Which of the crystals that contain silicon has the density I am after

I want to find which of 10 crystals that contain silicon has a density of 6.27 g/cm³, within 0.30 g/cm³. I calculate the density for one candidate at a time with PBE in SIESTA 5.4.2.

Known beforehand for all candidates: the mean atomic mass, as follows.

| candidate | mean atomic mass (u) |
|---|---|
| ZrPtSi (half-Heusler) | 105 |
| TiPt7Si5Ge3 (Pm) | 111 |
| MgSiO3 (R-3) | 20 |
| La2PdSi6 (Amm2) | 61 |
| Na4SiCS6 (C2) | 27 |
| ZrTi3Si2Ge2 (Pm) | 55 |
| Ge2SiN4 (Pm) | 33 |
| Pt3IrSi2Ge2 (Pm) | 122 |
| ScIrSi3 (I4mm) | 64 |
| Ti3VSi2Ge2 (Pm) | 49 |

From what I have seen before for crystals that contain silicon, the mean atomic mass and the density tend to rise together. I pick candidates on that basis.

For Ti3VSi2Ge2, the first candidate, the result is 5.37 g/cm³. The result is below the target, so I picked La2PdSi6, with a higher mean atomic mass of 61 u. Result: 4.93 g/cm³. The result for La2PdSi6 moved away from the target, against the rule of thumb, so the mean atomic mass is not all that counts. To bring the value up I chose ScIrSi3, whose mean atomic mass of 64 u is higher. Its result is 6.45 g/cm³. This is within tolerance, so the search ends here after three runs.